**Searching crystals of two elements for a wanted minimum direct gap**

Here we search 11 crystals of two elements for a minimum direct gap of 3.357 eV. The tolerance is 0.090 eV. We calculate one candidate after the other with r2SCANh in VASP. The structures used here come from an earlier relaxation with r2SCAN. Here is the mean atomic mass of each candidate. These values are already known.

| candidate | mean atomic mass (u) |
|---|---|
| Mg3As2 (P-3m1) | 44.55 |
| Mg3Sb2 (P-3m1) | 63.29 |
| ZnS (zinc blende) | 48.72 |
| SiGe (P-6m2) | 50.36 |
| GaN (wurtzite) | 41.87 |
| GaAs (zinc blende) | 72.32 |
| V2O5 (Pmmn) | 25.98 |
| GeO2 (P6_222) | 34.88 |
| SnO2 (P6_222) | 50.24 |
| Ga3Ru (P4_2/mnm) | 77.56 |
| Al2Ru (Fddd) | 51.68 |

Earlier results give us a rule of thumb for crystals of two elements. When the mean atomic mass is higher, the minimum direct gap is mostly smaller. This guides which candidate we try.

First up is GaAs, with a minimum direct gap of 1.449 eV. That is too low. So next we pick a crystal with a lower mean atomic mass: ZnS, at 48.72 u. It gives 3.384 eV. That is close enough to 3.357 eV. This crystal is the one we wanted.